**Identifying a crystal with a given shear modulus among crystals of three elements**

The target is a shear modulus of 39.06 GPa ± 5.00 GPa. Among 10 crystals of three elements, candidates are calculated one by one using PBE (unnamed code). Previously calculated volumes per atom for all candidates are as follows.

```
candidate,volume per atom (Å³)
Ni2RuSi6 (Immm),13.939
W2MoSi6 (Fmmm),13.644
Cr2CdS4 (spinel),19.575
CsNiCl3 (P6_3/mmc),28.233
CrCo2Si (Heusler),11.179
ZrAs2S6 (P4_2/m),29.177
Hf3Ge3N8 (P-6),14.998
CrWO6 (P4/mmm),13.050
AlBN2 (P3m1),8.318
PdPtSn2 (P-3m1),20.825
```

Previous results for crystals of three elements establish a tendency for the shear modulus to be lower where the volume per atom is larger. The search makes use of this. The search starts with CrWO6: 112.08 GPa. This is above the target, so the next candidate has a larger volume per atom: PdPtSn2, with a volume per atom of 20.825 Å³. It gives 34.84 GPa. With this result, the crystal matching the target of 39.06 GPa is found.